The question is which of 15 crystals that contain hafnium reaches a maximum zone-centre phonon frequency without LO shift of 748.6 cm⁻¹, within 30.0 cm⁻¹. We answer it by calculating one candidate after the other with MACE-MPA-0+D3(BJ) in MACE.

Earlier calculations give the following values of mean nearest-neighbour distance for the candidates.

| candidate | structure | mean nearest-neighbour distance (Å) |
|---|---|---|
| ZrHfTi2Se8 | Pmm2 | 2.5431 |
| Zr2Hf3Se10 | P-3m1 | 2.6767 |
| Hf2SiPbO8 | I-4m2 | 1.8816 |
| Mg4HfSiO8 | F-43m | 1.8787 |
| ZrHfTi2Se8 | Pm | 2.6220 |
| ScHf2AlO7 | C2 | 1.9004 |
| Zr2Hf3Se7S3 | P3m1 | 2.6311 |
| Hf2SiGeO8 | R3m | 1.7250 |
| HfAl2PbO6 | Imm2 | 1.9725 |
| HfPt2Se6 | C2/m | 2.5431 |
| NaScHf2O6 | I-42m | 2.1321 |
| HfSn2Se6 | C2/m | 2.6959 |
| HfZn2SnO6 | R3 | 1.9994 |
| LaHfNO2 | Pmma | 2.1428 |
| CaHfSnPbO6 | F-43m | 2.2102 |

Among crystals that contain hafnium, a larger mean nearest-neighbour distance has mostly gone together with a lower maximum zone-centre phonon frequency without LO shift in earlier results, and this guides our choice.

We begin with Hf2SiGeO8, for which the calculation gives 984.9 cm⁻¹. This is too high, so we turn to a crystal with a larger mean nearest-neighbour distance: HfZn2SnO6, whose mean nearest-neighbour distance is 1.9994 Å. It gives 720.9 cm⁻¹. The search is finished, since this crystal comes close enough to 748.6 cm⁻¹. It took two runs.